Finding a crystal with a given maximum zone-centre phonon frequency without LO shift among crystals of space group Fmm2

Among 11 crystals of space group Fmm2, which one has a maximum zone-centre phonon frequency without LO shift of 294.8 cm⁻¹, within 10.0 cm⁻¹? To answer this, we calculate the maximum zone-centre phonon frequency without LO shift with PET-OMat-S in UPET, one candidate after another. The mean nearest-neighbour distance of each candidate is known from earlier calculations. The values are listed below.

| candidate | mean nearest-neighbour distance (Å) |
|---|---|
| TiAlW | 2.6986 |
| TiTaAl9Ni | 2.6957 |
| Co2Ni2Si7Ge | 2.3192 |
| W5Si9Sn | 2.6083 |
| Si2Ge3Pb2C | 2.2338 |
| MnFe2NiB2 | 2.1512 |
| Al3Cu2Pt | 2.4626 |
| Na3VP2Cl2 | 2.4388 |
| NbW2Mo2 | 2.7385 |
| Cs2Cu2IBr5 | 2.7118 |
| Cs4Ge3S3 | 2.8594 |

The choice is guided by a trend. For crystals of space group Fmm2, those with a larger mean nearest-neighbour distance mostly show a lower maximum zone-centre phonon frequency without LO shift. We begin with Na3VP2Cl2. The result is 494.0 cm⁻¹. Too high. We move to a larger mean nearest-neighbour distance and select NbW2Mo2, with 2.7385 Å. There the value is 235.5 cm⁻¹. The last two results define a straight line. It reaches the target at a mean nearest-neighbour distance of about 2.6697 Å. Among those left, TiTaAl9Ni is closest, at 2.6957 Å, and gives 375.8 cm⁻¹. A straight line through the last two results puts the target at a mean nearest-neighbour distance of about 2.7204 Å. Of the remaining candidates, Cs2Cu2IBr5 comes nearest, at 2.7118 Å. It gives 274.6 cm⁻¹. This is too low. The next candidate should have a smaller mean nearest-neighbour distance. We take TiAlW, with a mean nearest-neighbour distance of 2.6986 Å. It gives 337.2 cm⁻¹. This search closes without a result after five runs. Its guiding rule and the values found so far point to a mean nearest-neighbour distance above 2.6986 Å and below 2.7118 Å. No candidate left untried lies in that window. The best approach was 274.6 cm⁻¹, for Cs2Cu2IBr5.